At what share of Zr replaced by Ti does the volume per atom of YZr2Hf (Pmm2) reach 24.9 Å³, within 0.1 Å³? Calculations with PBE in VASP were used to find out. Calculations are available only at the following settings: 0, 25, 50, 75 and 100 %.

At 25 %, the starting point, the result is 24.2 Å³. That is too low, and one run alone does not show which way to move, so a second run was made at 75 %. It gives 22.8 Å³. Since the value moved away from the target, the next run was made at 0 %, on the other side. The result is 24.9 Å³. That meets the target within the tolerance, which ends the search after three runs.